**Searching crystals of three elements for a target effective hole mass**

Out of 12 crystals of three elements, we look for one with an effective hole mass of 0.514 mₑ, within 0.040 mₑ, and compute the effective hole mass one candidate at a time with PBE in CP2K. We don't relax the structures in these runs. That step uses PBEsol, a different method, and happens first. We know the minimum direct gap of every candidate from earlier calculations. The table shows them.

| candidate | minimum direct gap (eV) |
|---|---|
| Al2AsP (F-43m) | 1.5 |
| AlBN2 (P3m1) | 5.1 |
| AlInS3 (R3c) | 1.7 |
| Al3BN4 (Pm) | 4.3 |
| MgZrO3 (Pnma) | 4.1 |
| NaScTe2 (I4/mcm) | 0.8 |
| Mg3CdO4 (Pm) | 1.7 |
| ScAl5N6 (P3m1) | 3.1 |
| Li2SeO4 (Cmcm) | 3.7 |
| ScInO3 (R32) | 3.1 |
| CdPbSe2 (Pmn2_1) | 1.0 |
| CaGeSe3 (R3c) | 1.0 |

Earlier results for crystals of three elements show that those with a larger minimum direct gap mostly have a larger effective hole mass. We use that to pick which candidate to try.

Our first calculation, for Mg3CdO4, gives an effective hole mass of 1.188 mₑ. Since we're above the target, we try NaScTe2, with its smaller minimum direct gap of 0.8 eV. It gives 0.536 mₑ. Here we find it: this is the crystal we are after.